### A wanted estimated Vickers hardness within a set of crystals of space group P1 that contain phosphorus

Here we search 8 crystals of space group P1 that contain phosphorus for an estimated Vickers hardness of 6.26 GPa within 0.08 GPa. We run PET-OMat-S calculations in UPET 0.3.1, one candidate after the other.

Before starting, it helps to look at what is already known. The bulk modulus of each candidate has been calculated before and is given below.

```
candidate	bulk modulus (GPa)
Ga4In2As3P3	61.0
Al5Ga2InAs2P6	72.9
AlGa4InAs3P3	64.5
Al3Ga2In3As2P6	67.2
Al3Ga3AsP5	75.7
Ga6As3PN2	85.2
AlGa3In4As4P4	60.1
GaIn5As2P4	56.5
```

For crystals of space group P1 that contain phosphorus, earlier results give a useful rule: the bulk modulus and the estimated Vickers hardness mostly rise together, so a higher bulk modulus points to a higher estimated Vickers hardness. We let this guide the search.

For AlGa3In4As4P4, our first candidate, the calculation gives 5.17 GPa.

We fell short, so next comes Al3Ga2In3As2P6, whose bulk modulus of 67.2 GPa is higher. Its result is 5.69 GPa.

Drawing a straight line through the two latest results, we expect the target at a bulk modulus of about 75.0 GPa. We take Al3Ga3AsP5, at 75.7 GPa, and obtain 7.08 GPa.

A linear estimate from the last two results points to a bulk modulus near 70.7 GPa. The closest remaining candidate is Al5Ga2InAs2P6 (72.9 GPa), which gives 6.29 GPa.

That is within the tolerance, so this crystal is the one we wanted.